Target for HfSiS (P4/nmm): mean nearest-neighbour distance of 2.60 Å, tolerance 0.01 Å. The setting varied is biaxial strain in the (001) plane. Calculations use PBEsol in Quantum ESPRESSO. The available settings are -1, 0, +1 and +2 %, and no others can be run.

Starting at -1 %: 2.56 Å. As stretching a crystal usually moves its atoms apart, a value that is too low calls for a step toward 0 %. That run gives 2.58 Å. Straight-line estimate: +1.0 %. Next run at +1 %, the nearest available, returns 2.60 Å. This result is close enough to 2.60 Å, and the search ends.